The task is to find the pressure at which the minimum direct gap of NaH2ClO (Cmcm) reaches 5.443 eV, within 0.020 eV. We answer it with PBEsol calculations in VASP. Here the available settings are 0, 1.5, 3 and 4.5 GPa, and results exist for no others.

At 0 GPa, the first run gives a value of 5.133 eV. We started at one end of the available settings, and the value there is too low. Only the settings on the opposite side can help, so the next run uses 3 GPa and yields 5.439 eV. This meets the target of 5.443 eV within the tolerance, which ends the search.